In this search, the setting that changes is the biaxial strain in the (0001) plane, and the goal is a volume per atom of 10.9 Å³ for Li2ZrWO6 (R3), within 0.1 Å³. All runs use PBE in VASP. It helps to keep in mind that the calculations cover just -4.5, -3, -1.5 and 0 %, and nothing beyond these settings.

The search opens at 0 %, with a result of 11.1 Å³. It is known that stretching a crystal usually gives it more volume. Because the result obtained so far is too high, the next run uses -1.5 %, and it yields 10.8 Å³. With this, the target of 10.9 Å³ is met within the tolerance, and no further runs are needed.